**Adjustment of share of O replaced by P to reach a set lattice parameter a for AlGaO3 (Cm)**

Calculations with PBEsol in VASP were used to find at which share of O replaced by P the lattice parameter a of AlGaO3 (Cm) came to 12.69 Å, within 0.09 Å. At no setting other than 0, 5.56, 8.33 and 16.67 % was a run possible.

The search began at 0 %, where the calculation gave 12.07 Å. The value from the first run was too low, and that run had already used a setting at the limit of the range. This left settings on one side only. The run with 8.33 % gave 12.66 Å. With this value inside the tolerance, the search was complete after two runs.